At which share of Hg replaced by Be does the longitudinal speed of sound of HgTe (zinc blende) reach 4.6 km/s, within 0.1 km/s? We answer this with PET-OMAD-S calculations in UPET. Runs can be carried out at 0, 25, 75 and 100 % but not in between or beyond these settings.

The first run, at 0 %, gives 2.5 km/s. With the first run already at an end of the range and its value too low, there was just one direction left to go. Moving that way to 75 % gave 3.8 km/s. That moved toward the target without reaching it, so the next run goes further, to 100 %, and gives 4.6 km/s. With the result inside the tolerance around the target of 4.6 km/s, the search is complete.